Calculations with PBE in GPAW 26.7.0 were used to determine the strain along [010] under uniaxial stress at which the band gap of GeSn3O8 (C2/m) reaches 0.914 eV, within 0.009 eV. All calculations were performed on structures previously relaxed with PBEsol. No settings other than -2.4, -1.6, -0.8 and 0 % were considered in the calculations.

At 0 %, the first run yields 0.729 eV. A value that was too low was obtained in the first run, which used one of the two extreme settings. The remaining candidates all lay on one side, and -1.6 % was taken next. The result was 0.854 eV.

The target is estimated at about -2.37 % by a straight line through the two latest runs. The nearest setting that can be used is -2.4 %, and it gives 0.915 eV. The deviation from the target is within the tolerance. The search was therefore closed.